The task was to find, among 9 films that contain phosphorus, one whose ionisation energy was 5.14 eV within 0.02 eV. Candidates were calculated one at a time with PW91 in SIESTA 5.4.2. All structures had first been relaxed with PBEsol. The table below lists the band gap of each candidate from earlier calculations.

| candidate | crystal structure | film | band gap (eV) |
|---|---|---|---|
| In2SbP(11-20) | P3m1 | 4.4 Å | 1.6 |
| AlGa2P2N(100) | Imm2 | 7.2 Å | 0.5 |
| Ga2In2As3P(010) | Cm | 6.2 Å | 0.4 |
| K4ZnAsP(11-20) | R3m | 14.1 Å | 0.5 |
| AlIn2P3(100) | I-4m2 | 4.1 Å | 1.8 |
| AlGa2AsP2(11-20) | P3m1 | 5.9 Å | 0.4 |
| Li3PS4(100) | I-42m | 11.1 Å | 2.3 |
| B2PN(11-20) | R3m | 7.2 Å | 0.2 |
| Al2PN(11-20) | P3m1 | 5.2 Å | 1.4 |

In earlier results for films that contain phosphorus, the ionisation energy was mostly higher when the band gap was larger. The candidates were chosen with this in mind.

First, AlIn2P3(100) was calculated and gave 5.36 eV. To bring the value down, we picked In2SbP(11-20), with a smaller band gap of 1.6 eV, and obtained 5.15 eV. This crystal was the one sought, which ended the search.